Finding the pressure at which Sr2HfTiO6 (P4/mmm) reaches a given volume per atom

The task is to find the pressure that brings the volume per atom of Sr2HfTiO6 (P4/mmm) to 12.70 Å³, within 0.08 Å³. Each run is a calculation with SevenNet-l3i5 in SevenNet 0.13.0. Calculations are available only at the following settings: 0, 3, 6 and 12 GPa.

The first setting is 12 GPa. It gives 12.47 Å³. So far the result is too low. It is known that pressure lowers the volume per atom. The search therefore moves to 3 GPa. The value there is 13.06 Å³. A straight line through the two latest results suggests about 8.5 GPa. Since 6 GPa is the nearest setting, we run there. It gives 12.85 Å³. The target of 12.70 Å³ falls between the results of 6 GPa and 12 GPa, which are adjacent settings. Both miss the tolerance. We therefore report 6 GPa as the closest, with 12.85 Å³. A linear estimate gives about 8.4 GPa for the target.